## A search among crystals of three elements for a given transverse speed of sound

It is asked which of 12 crystals of three elements has a transverse speed of sound of 1.373 km/s, within 0.060 km/s. The transverse speed of sound is calculated with SevenNet-0 in SevenNet for one candidate at a time.

The table below lists the mean nearest-neighbour distance of the candidates, as obtained in earlier calculations.

<table>
<tr><th>candidate</th><th>mean nearest-neighbour distance (Å)</th></tr>
<tr><td>TiAlCu (half-Heusler)</td><td>2.52</td></tr>
<tr><td>CaMgTe4 (P2_1/c)</td><td>2.87</td></tr>
<tr><td>Nb4WMo5 (P4/mmm)</td><td>2.79</td></tr>
<tr><td>SiCO4 (F-43m)</td><td>1.42</td></tr>
<tr><td>TiAl2Ag (I-4m2)</td><td>2.76</td></tr>
<tr><td>Ta6CN2 (P-31m)</td><td>2.18</td></tr>
<tr><td>CoSiGe (P4/nmm)</td><td>2.37</td></tr>
<tr><td>ThK2F6 (P-62m)</td><td>2.43</td></tr>
<tr><td>Ni2SiGe (Pmn2_1)</td><td>2.34</td></tr>
<tr><td>Cd3Cu4O7 (Imm2)</td><td>2.03</td></tr>
<tr><td>YbPd4Pt (Cmmm)</td><td>2.73</td></tr>
<tr><td>Y2CoSn8 (P4/mmm)</td><td>2.99</td></tr>
</table>

Among crystals of three elements, earlier results indicate that the transverse speed of sound is mostly lower where the mean nearest-neighbour distance is larger. The candidates are selected with this in mind.

1. A value of 5.636 km/s results for SiCO4, the first candidate.
2. The value is too high. The next candidate is therefore CaMgTe4, whose mean nearest-neighbour distance is larger, at 2.87 Å, and for which 1.115 km/s is obtained.
3. A straight line through the last two results places the target at a mean nearest-neighbour distance of about 2.79 Å. Of the candidates left, Nb4WMo5 comes nearest, with 2.79 Å, and it gives 1.736 km/s.

It is expected, on the evidence of the completed runs and of the search rule, that the wanted crystal has a mean nearest-neighbour distance between 2.79 Å and 2.87 Å. No untried candidate is found in this interval, so the search ends here. Of the crystals computed, CaMgTe4 came closest, with 1.115 km/s.